### Finding the share of Te replaced by Se at which CdHgTeS (P3m1) reaches a chosen lattice parameter c

Calculations with PBEsol in VASP are used to find out which share of Te replaced by Se brings the lattice parameter c of CdHgTeS (P3m1) to 7.048 Å, to within 0.020 Å. No settings other than 0, 33.3, 66.7 and 100 % can be used in the calculations.

At 100 %, the first calculation gives 6.914 Å.
Since the first result was too low and it came from the setting at the very end of the range, the search had to move in the only direction left. This led to 33.3 %, which gave 7.086 Å.
Since the target falls between the values at 33.3 % and 100 %, a run is made at 66.7 %, which lies in between. This gives 6.997 Å.
In the end, no setting meets the tolerance. The target of 7.048 Å is bracketed by the neighbouring settings 33.3 % and 66.7 %, of which 33.3 % is closer, giving 7.086 Å. If the result changes linearly between them, the target would be reached at about 48 %.